### Dependence of the density of ZnHgTeSe (Pmm2) on biaxial strain in the (001) plane

This experiment determines, with PET-MAD-S 1.6+D3(BJ) in UPET 0.3.1, the biaxial strain in the (001) plane at which ZnHgTeSe (Pmm2) has a density within 0.009 g/cm³ of 6.740 g/cm³. The protocol allows calculations at 0, +1.5, +3 and +4.5 % and at no intermediate or further settings.

The first run is made at 0 % and gives 6.928 g/cm³. At this stage the result is too high, and stretching a crystal usually lowers its density. Setting +1.5 % is therefore run next. It gives 6.859 g/cm³. Estimate (straight line through the last two runs): about +4.1 %. Next run at +4.5 %, nearest available. Result: 6.739 g/cm³. This is within the tolerance, and the search ends.